One by one, 12 crystals of space group P-6m2 can be calculated with PBE in VASP. The question is which of them has a density of 5.060 g/cm³, within 0.400 g/cm³.

We already have the mean atomic mass of each crystal, as listed here.

```
candidate  mean atomic mass (u)
YGaF                      59.21
W3Mo2                    148.68
FeIrO                     88.02
MgCd2S3                   57.55
BaH4                      28.27
NbRu3C                    81.63
HfNbSe4                   97.88
GaSi2S2                   38.00
TaPtGe4                  111.09
CoBrO                     51.61
NaCuH2                    22.14
Si                        28.09
```

Among crystals of space group P-6m2, a higher mean atomic mass has mostly gone with a higher density in earlier results, and the search uses this to pick candidates.

Calculated first, NbRu3C yields a density of 9.675 g/cm³.

Since the result is too high, the search turns to GaSi2S2, whose mean atomic mass is lower at 38.00 u. Its result is 2.506 g/cm³.

A straight line through the last two results puts the target at a mean atomic mass of about 53.54 u. Of the crystals left, CoBrO comes nearest, at 51.61 u, and gives 4.980 g/cm³.

This is the crystal the search was looking for, found after three runs.